AlN (wurtzite): the biaxial strain in the (10-10) plane required for a given volume per atom

The question was at which biaxial strain in the (10-10) plane the volume per atom of AlN (wurtzite) reaches 10.040 Å³, within 0.020 Å³. It was answered by calculations with LDA in Quantum ESPRESSO. The answer has to be looked for among -0.8, 0, +0.8 and +1.6 %, since runs are possible at these settings only.

The search was started at 0 %, where 10.144 Å³ was obtained. It is known that stretching a crystal usually gives it more volume. With the current value too high, the search was therefore moved to −0.8 %, where 10.034 Å³ was found. With this result the target of 10.040 Å³ is reached within the tolerance, and the search was ended after two runs. An interpolation between the runs places exactly 10.040 Å³ at about −0.756 %.